AgBr (rock salt): dependence of the transverse speed of sound on share of Ag replaced by Li

The aim is to find the share of Ag replaced by Li at which the transverse speed of sound of AgBr (rock salt) equals 1.9 km/s to within 0.1 km/s. Calculations were performed with PBEsol in VASP. Calculations are available only at 0, 25, 75 and 100 %.

At 25 %, the first calculation yields 1.4 km/s. As the value is below the target and its dependence on the setting is not yet known, a further run was made at 0 %, yielding 1.2 km/s. Since the last step increased the deviation from the target, 100 %, on the other side, was tried next. It yields 2.3 km/s. From a straight line through the previous two runs, the target is expected at about 64 %. The next run was therefore made at 75 % and gives 1.9 km/s. The result agrees with the target of 1.9 km/s within the tolerance, so no further runs were made.

All runs are summarized in the table below, in the sequence in which they were carried out.

| share replaced (%) | transverse speed of sound (km/s) |
|---|---|
| 25 | 1.4 |
| 0 | 1.2 |
| 100 | 2.3 |
| 75 | 1.9 |